The question is which of 11 crystals of space group P4/mmm has a minimum direct gap of 0.71 eV, within 0.10 eV. The minimum direct gap is calculated with rev-vdW-DF2 in VASP, one candidate at a time. Structural relaxation had been carried out separately, with r2SCAN. The mean atomic mass of each candidate is already known and is listed below.

| candidate | mean atomic mass (u) |
|---|---|
| YMg2TaO6 | 41.45 |
| ScInN2 | 46.95 |
| BaCaHf2O6 | 63.04 |
| SrCaHf2O6 | 58.07 |
| SrHf2PbO6 | 74.78 |
| W2TeO9 | 53.27 |
| BaHf2SnO6 | 70.90 |
| Mg2ScTaO6 | 37.05 |
| Sr2NbAlO6 | 39.11 |
| BaHf2PbO6 | 79.75 |
| SrHf2SnO6 | 65.93 |

Among crystals of space group P4/mmm, a higher mean atomic mass has mostly come with a larger minimum direct gap in earlier results, which guides the selection.

The search starts with SrHf2PbO6, which gives 3.30 eV. Since the result lies above the target, the next candidate should have a lower mean atomic mass. The choice is ScInN2 (46.95 u), giving 0.77 eV. This crystal matches the target, and the search ends here.